The question addressed was at which pressure the Drude plasma energy of LaCu2 (P6/mmm) attains 5.413 eV, within 0.006 eV. It was answered by PBEsol calculations performed with Quantum ESPRESSO 7.5. Runs are available at 0, 1.5, 3, 4.5 and 6 GPa only.

At 3 GPa, a value of 5.376 eV was obtained in the first run. With the value below the target and only one run available, a second point was required. At 0 GPa, 5.266 eV was obtained. A linear estimate from the two most recent runs gives about 4.0 GPa. Since 4.5 GPa is the nearest available setting, it was used. The result was 5.399 eV. The target was approached but not reached. The setting was therefore advanced to 6 GPa, which gave 5.414 eV. This lies within the tolerance, and the search is ended.